Screening crystals that contain tellurium for a target value of the density

From 9 crystals that contain tellurium, a crystal is to be identified whose density is 7.345 g/cm³, within 0.100 g/cm³. The density is obtained one candidate at a time from r2SCAN+D3(BJ) calculations in VASP 6.6.1. The mean atomic mass is known for every candidate and is given in the following table.

| candidate | structure | mean atomic mass (u) |
|---|---|---|
| Sb2Te3 | R-3m | 125.3 |
| Bi6Te3Se4S2 | Cm | 134.4 |
| SiTe2 | Ibam | 94.4 |
| Bi3SbTe6 | Pm | 151.4 |
| Ga4TeSe2S | P3m1 | 74.6 |
| NaGaTeSe | P6_3mc | 74.8 |
| Bi6Te3Se2S4 | Cm | 128.2 |
| W3MoTe2Se2S4 | Pm | 99.1 |
| Sc4SbAs3Te4Se8 | R3m | 83.4 |

Earlier results for crystals that contain tellurium show that those with a higher mean atomic mass mostly have a higher density. This guides the choice of candidates.

Starting with NaGaTeSe, the calculated density is 4.402 g/cm³. The result lies below the target. The next choice is therefore Bi6Te3Se4S2, whose mean atomic mass of 134.4 u is higher. Its result is 7.383 g/cm³. The result matches the target of 7.345 g/cm³ within the tolerance, so this crystal is the one looked for, found after two runs.